The aim is a minimum direct gap of 4.1 eV, within 0.1 eV, among 13 crystals that contain cadmium. Each candidate gets its own mBJ calculation in VASP. The geometries used here come from an earlier relaxation with PBEsol. Candidates and their known mean atomic mass:

| candidate | mean atomic mass (u) |
|---|---|
| Mg2ZnCdO4 (P4mm) | 36 |
| Cd2HgSe3 (I-4m2) | 110 |
| ZnCd3Se4 (P-43m) | 90 |
| Mg3CdSe4 (P-43m) | 63 |
| Cd4SiS6 (Cc) | 61 |
| CdS (zinc blende) | 72 |
| Ga2Cd3O6 (R3m) | 52 |
| CdZnS2 (P-4m2) | 60 |
| Cd2SiSnO6 (R3) | 47 |
| BeCdF4 (Cmmm) | 33 |
| ZnGa4CdO8 (F-43m) | 42 |
| Mg2ZnCdO4 (R-3m) | 36 |
| Mg2CdSnO4 (Imm2) | 43 |

Guiding the choice: in earlier results for crystals that contain cadmium, those with a higher mean atomic mass mostly had a smaller minimum direct gap.

The search starts with Mg2CdSnO4, whose minimum direct gap comes out at 2.8 eV. The result lies below the target, so the search moves to a lower mean atomic mass. BeCdF4, at 33 u, gives 7.6 eV. The linear estimate from the last two results is a mean atomic mass of about 40 u. Of the crystals left, ZnGa4CdO8, at 42 u, is nearest, and it gives 4.1 eV. Found it. This crystal meets the tolerance after three runs.